# Finding a target density among crystals of space group Pmn2_1

The task is to find a crystal with a density of 9.5 g/cm³, within 0.3 g/cm³. There are 13 crystals of space group Pmn2_1 to choose from. We calculate them one by one with PBEsol in CP2K 2026.2.

The table gives the known mean atomic mass of each candidate.

```
candidate,mean atomic mass (u)
Hg2SeS,128.1
NiPtGe2,99.8
IrGeP,98.6
In2AsP,83.9
Ga2AsP,61.3
Ba2CdHgSe4,112.9
AlSbAs2,74.6
HfCo2MoSi2,74.7
CoSbS,70.9
Al2SeS,41.2
CoPtSiGe,88.7
TiWO4,49.3
Al2AsP,40.0
```

Among crystals of space group Pmn2_1, a higher mean atomic mass mostly goes with a higher density. Earlier results show this. It guides our choice. We begin with CoPtSiGe and obtain 10.5 g/cm³. The value is above the target. Next comes HfCo2MoSi2, whose mean atomic mass is lower at 74.7 u. The result is 9.5 g/cm³. HfCo2MoSi2 meets the target with 9.5 g/cm³. The search took two runs.